For ZnHgSnS4 (I-4), the strain along [110] under uniaxial stress is to be found at which the density comes to 5.248 g/cm³, with a tolerance of 0.006 g/cm³. The runs are done with PBEsol in VASP 6.6.1. Runs may be carried out at -4.5, -3, -1.5 and 0 %, and at no other settings.

A first run at 0 % gives 5.126 g/cm³. It is known that stretching a crystal usually lowers its density. With the current value too low, the search was therefore moved to -3 %, which gave 5.207 g/cm³. The linear estimate from the last two runs is about -4.5 %. At -4.5 %, the closest setting available, 5.251 g/cm³ is obtained. The target of 5.248 g/cm³ is reached within the tolerance. No further settings were tried.